Finding the pressure at which Zr2Ag (I4/mmm) reaches a target lattice parameter a

We search for the pressure at which the lattice parameter a of Zr2Ag (I4/mmm) equals 3.1228 Å within 0.0040 Å, using PBEsol in VASP. Runs can only be done at 0, 1.5, 3, 4.5 and 6 GPa. Nothing in between is available.

Starting at 3 GPa, the calculation returns 3.1662 Å. So far the result is too high. It is known that pressure usually shortens the lattice parameters. This points to 4.5 GPa as the next setting, and it gives 3.1463 Å. A straight line through the two latest runs crosses the target at about 6.3 GPa. The run at 6 GPa, nearest to this, gives 3.1233 Å. This lies within the tolerance, and the search ends.

Below, the runs discussed above are listed in the sequence in which they were performed.

```
pressure (GPa)   a (Å)
3               3.1662
4.5             3.1463
6               3.1233
```